The share of Si replaced by Ge at which the shear modulus of Si3Sn (Fmm2) reaches 32.22 GPa, within 0.40 GPa, was sought by calculations at the PBEsol level with the unnamed code. Runs are available at 0, 33.3, 66.7 and 100 % only.

At 66.7 %, a value of 29.57 GPa was obtained in the first run. With the value below the target and only one run available, a second point was required. At 100 %, 26.88 GPa was obtained. The last two results, joined by a straight line, place the target at about 34 %. At 33.3 %, the nearest setting available, 32.06 GPa was obtained. This lies within the tolerance, and the search is ended.